## Which biaxial strain in the (001) plane gives CaF2 (fluorite) the mean nearest-neighbour distance we want?

Using PBEsol in GPAW 26.7.0, I look for the biaxial strain in the (001) plane at which the mean nearest-neighbour distance of CaF2 (fluorite) equals 2.383 Å, within 0.003 Å. Keep in mind that the calculations cover just 0, +1.5, +3 and +4.5 %. Values in between were not computed.

I start at 0 % and get 2.349 Å.

With the value too low, I look at what we know: stretching a crystal usually moves its atoms apart. This points me to +1.5 %, and that run gives 2.366 Å.

A straight line through the last two runs reaches the target at about +3.0 %. The nearest setting available is +3 %, and it gives 2.385 Å.

That is within the tolerance, which ends the search.